We want the strain along [110] under uniaxial stress at which the Fermi velocity of NbMo (CsCl type) reaches 8.62 ×10⁵ m/s, within 0.01 ×10⁵ m/s. PBEsol calculations in GPAW answer this. Only a fixed set of settings is available: -3, -2, -1 and 0 %.

At -3 % the calculation gives 8.44 ×10⁵ m/s. With the first run placed at the extreme end of the range and its result too low, the search could only move in one direction. -2 % was therefore tried next, giving 8.55 ×10⁵ m/s.

We draw a straight line through the last two results. It hits the target near -1.4 %. We run at -1 %, the closest setting, and get 8.62 ×10⁵ m/s. This meets the target of 8.62 ×10⁵ m/s. The search ends.